Which of 11 crystals of space group P4/mmm has a net spin moment per atom of 0.63 μB, to within 0.06 μB? We calculate the net spin moment per atom one candidate at a time with PBE in FLEUR. From earlier calculations, the candidates have the following densities of states near the Fermi level.

```
candidate,DOS within 0.2 eV of the Fermi level (states/eV per atom)
Al2CoAg,0.48
Fe2NiIr,1.18
AlCo2Ir,0.93
FeNi6Pt,1.24
Fe2CoPd,0.70
TaCrN2,0.46
Ba2RuSnO6,0.31
Sr2Ni2O5,0.92
CoAgO2,0.90
MnFe2Pt3,0.68
CoSnPF,0.64
```

Earlier results for crystals of space group P4/mmm show that those with a higher density of states near the Fermi level mostly have a larger net spin moment per atom. This guides the choice of candidates.

Our first choice is Fe2CoPd, with a result of 1.93 μB.

The result is above the target. Next is Ba2RuSnO6, with a lower density of states near the Fermi level of 0.31 states/eV per atom, which gives 0.22 μB.

From the last two results, a linear estimate suggests a density of states near the Fermi level of about 0.40 states/eV per atom. We take TaCrN2, the nearest remaining crystal at 0.46 states/eV per atom, and get 0.60 μB.

The search ends here, since this crystal is the one sought.